**Finding the pressure that gives Ni2SbAs (P-6m2) a chosen lattice parameter a**

At what pressure does the lattice parameter a of Ni2SbAs (P-6m2) reach 3.699 Å, to within 0.003 Å? We answer this with calculations using PBEsol+SOC in the unnamed plane-wave code. The runs are restricted to 0, 2, 4, 6 and 8 GPa, and no other settings can be used.

Starting at 2 GPa, we obtain 3.745 Å. The value so far is too high. Since pressure usually shortens the lattice parameters, the next setting should be 6 GPa, which gives 3.713 Å.

From a straight line through the two most recent points, the target lies near 7.8 GPa. At 8 GPa, the nearest available setting, the result is 3.699 Å. That is within the tolerance, so the search finishes after three runs.